**Finding the strain along [1-100] under uniaxial stress that gives Ga2O3 (R-3c) a wanted minimum optical phonon frequency**

We want the minimum optical phonon frequency of Ga2O3 (R-3c) to be 142 cm⁻¹, within 1 cm⁻¹, and vary the strain along [1-100] under uniaxial stress to get there. The calculations use r2SCAN in the unnamed code. Possible runs are restricted to the settings 0, +1.5, +3 and +4.5 %.

The first run, at +3 %, gives 150 cm⁻¹. Too high. One run alone does not tell which way to move, so a second run follows at 0 %, giving 158 cm⁻¹.

The last step went the wrong way, so the next run is at +4.5 %, on the other side. It gives 142 cm⁻¹. That is close enough to the target 142 cm⁻¹, and the search ends after three runs.

The following table sets out each of these runs in the order in which it was made.

```
strain (%)  min. optical phonon at Γ (cm⁻¹)
3                                       150
0                                       158
4.5                                     142
```